Pressure as a handle on the lattice parameter c of Zr3Ti5Si8 (Pmm2)

Task: find the pressure at which the lattice parameter c of Zr3Ti5Si8 (Pmm2) reaches 8.8983 Å, within 0.0200 Å. Each trial is a PBE calculation in CP2K. The settings that can be run are 0, 2, 4 and 6 GPa, and nothing in between.

At 0 GPa, the first run gives 9.2201 Å.
So far the result is too high, and it is known that pressure usually shortens the lattice parameters. The search therefore continues with 4 GPa and obtains 9.0177 Å.
From a linear estimate based on the last two runs, the target lies near 6.4 GPa. The closest setting we can use is 6 GPa, giving 8.8992 Å.
Since this is within the tolerance, no further runs are needed. In total the search took three runs.